This workflow looks for the biaxial strain in the (0001) plane that brings the volume per atom of In3SbP2 (P3m1) to 28.6 Å³, allowing a deviation of 0.1 Å³, and answers the question with PET-OMAD-S calculations in UPET 0.3.1. Runs are possible only at the following settings: -2, -1, 0, +1 and +2 %.

The initial run is made at 0 % and returns 28.2 Å³. The latest result is too low. The next setting is taken from the side indicated by the fact that stretching a crystal usually gives it more volume, so the search proceeds to +1 %, where the value is 28.6 Å³. This result lies within the tolerance around the target of 28.6 Å³, so the search stops here after two runs.